Calculations with PBEsol+SOC in VASP 6.6.1 are used to find the pressure at which the maximum atomic orbital moment of CaNiO2 (P4/mmm) comes to 0.045 μB, within 0.001 μB. All calculations were performed on structures previously relaxed with r2SCAN. Only the settings 0, 4, 8 and 12 GPa are available for the runs.

A first run was made at 0 GPa, giving 0.058 μB. The first run was made at an end of the available range, and the value obtained was too high. Only settings on one side therefore remain, and 4 GPa is used next. A value of 0.053 μB is obtained. The linear estimate based on the last two runs is about 10.4 GPa. Since 12 GPa is the nearest available setting, it was chosen, giving 0.044 μB. The result lies within the tolerance of the target, and no further runs are made. In total, three runs were required.